Among 10 films that contain aluminium, one with an ionisation energy of 5.93 eV, within 0.09 eV, is sought. Calculations use HSE06@PBE in GPAW, one candidate per run. The calculations used structures previously relaxed with PBEsol. Earlier calculations give the band gap for each candidate:

```
candidate         crystal structure    film  band gap (eV)
AlGaIn2O6(11-20)                R-3   5.3 Å            3.1
Al2GaP3(010)                   Imm2  11.6 Å            2.0
AlInAs2(11-20)                  R3m  10.4 Å            1.4
AlGaPN(010)                      Cm   8.7 Å            1.7
Al2Si2O7(001)                  C2/c  13.2 Å            6.6
Al2GaN3(010)                   Imm2   4.7 Å            2.7
Al3SbAs2(100)                  Imm2   6.2 Å            0.7
LaAlH6(11-20)                  R-3m  16.1 Å            3.2
LiAlO2(11-20)                  R-3m   4.2 Å            4.2
Al3SbAsP(010)                    Cm   6.1 Å            0.8
```

Among films that contain aluminium, a larger band gap has mostly gone with a higher ionisation energy in earlier results. The search uses this to choose candidates.

1. The search starts with LiAlO2(11-20): ionisation energy is 6.54 eV.
2. To bring the value down, AlGaIn2O6(11-20) (band gap 3.1 eV, so smaller) is tried: 7.63 eV.
3. For AlGaIn2O6(11-20), the result departs from the target despite its band gap. The search goes on. To bring the value down, Al3SbAs2(100) (band gap 0.7 eV, so smaller) is tried: 5.56 eV.
4. From a straight line through the last two points, the target lies at a band gap of roughly 1.1 eV. AlInAs2(11-20), with 1.4 eV, comes closest and gives 5.44 eV.
5. AlInAs2(11-20) shifted the value the wrong way. Band gap does not account for everything here. Al2GaP3(010) follows, chosen for its larger band gap of 2.0 eV. Result: 6.02 eV.

With this result inside the tolerance, this crystal is the answer. The search ends.